Progress on screening crystals that contain gallium by elastic constant C11

Among 11 crystals that contain gallium, we are looking for an elastic constant C11 of 308 GPa, within 8 GPa, calculating one candidate after another with PBE in VASP 6.6.1.

From previous calculations we know the formation energy for every candidate. Here they are:

```
candidate    structure  formation energy (eV/atom)
Ga5InAs3P3        P3m1                      -0.338
AlGa3InSb5         R3m                      -0.137
YGaSb2            P3m1                      -0.274
GaCd3N           Pm-3m                       0.503
Al2Ga4As3P3       P3m1                      -0.420
Ga2AgAu        Heusler                      -0.028
LiGa2Ru        Heusler                      -0.333
GaCd3C           Pm-3m                       0.738
LaYGa2O6        P4/mmm                      -2.522
AlGa2InO6        P-3m1                      -1.957
Ga3BiAs2         I-4m2                      -0.174
```

Earlier results for crystals that contain gallium show that those with a higher formation energy mostly have a lower elastic constant C11. We use this to guide the choice.

Starting with GaCd3N, we get an elastic constant C11 of 75 GPa. The result is below the target, so the next pick has a lower formation energy. That is AlGa2InO6, with -1.957 eV/atom, and it gives 273 GPa. A straight line through the last two results puts the target at a formation energy of about -2.392 eV/atom. Of the candidates left, LaYGa2O6 comes closest, with -2.522 eV/atom, and it gives 307 GPa. This crystal meets the target of 308 GPa, which completes the search.